Using PBEsol in VASP 6.6.1, I searched for the thickness of a hydrogen-capped film with (001) faces at which Ge (diamond) has a minimum direct gap of 0.918 eV, with a tolerance of 0.070 eV. In practice, runs were possible at the following settings and no others: 4.3, 8.5, 12.8 and 17.1 Å.

A first run was made at 4.3 Å, and the result is 2.135 eV. The first run used the setting at one end of the available range, and the value it gave was too high. This meant that only the settings on one side of it were left to try, so the next run used 8.5 Å, which gave 1.223 eV.

Since the last step did not go far enough, the next run was at 17.1 Å, further on. The result is 0.647 eV. The target lies between the results at 8.5 Å and 17.1 Å, so the next run was at 12.8 Å, between the two. It gives 0.874 eV. The result is within the tolerance of the target, so the search finished after four runs.